**Finding the biaxial strain in the (0001) plane at which BN (wurtzite) reaches a target in-plane stress**

Here the biaxial strain in the (0001) plane is varied until the in-plane stress of BN (wurtzite) comes to 12.208 GPa, allowing 2.000 GPa either way. Each run is a PET-OMAD-S calculation in UPET. Only the following settings can be run: -2.4, -1.2, +1.2 and +2.4 %.

Starting at −2.4 %, the calculation gives −27.265 GPa. So far the result is too low, and because more stretching needs more tensile stress, the search moves to +1.2 %. That run gives 11.786 GPa. That counts as a match for the target, and the search is finished after two runs.